**Matching a set value of mean nearest-neighbour distance in a screen of crystals with the rock-salt structure**

The aim was to identify, among 10 crystals with the rock-salt structure, a crystal whose mean nearest-neighbour distance equals 2.4696 Å to within 0.0500 Å. Calculations at the MACE-MPA-0 level were run with MACE 0.3.16 for one candidate at a time. The table below gives the previously known mean atomic mass of each candidate.

| candidate | mean atomic mass (u) |
|---|---|
| BaS | 85 |
| LaO | 77 |
| HfC | 95 |
| ZnO | 41 |
| CrC | 32 |
| TlBr | 142 |
| TiB | 29 |
| SnN | 66 |
| TaGe | 127 |
| CsBr | 106 |

Among crystals with the rock-salt structure, a higher mean atomic mass has mostly been found together with a larger mean nearest-neighbour distance in earlier results. The choice of the next candidate is guided by this.

The first candidate was TaGe, for which a mean nearest-neighbour distance of 2.6160 Å was obtained. The value exceeds the target. Accordingly, CsBr, whose mean atomic mass is lower at 106 u, was calculated next and yielded 3.6691 Å. Contrary to the rule of thumb, the result for CsBr departed from the target. The mean atomic mass alone is thus insufficient as a guide, and the search was continued. Since the last result was too high, a candidate with a lower mean atomic mass was taken. For TiB (29 u), 2.2493 Å was obtained. Drawing a straight line through the previous two results pointed to a mean atomic mass of about 41 u. Among those left, ZnO (41 u) was closest. Its result was 2.1672 Å. For ZnO, the deviation from the target increased, in contradiction to the rule of thumb. Factors other than the mean atomic mass must contribute, and further candidates were considered. Since the last result was too low, a candidate with a higher mean atomic mass was taken. For SnN (66 u), 2.4532 Å was obtained. This crystal meets the tolerance and is recorded as the result of the search, which required five runs.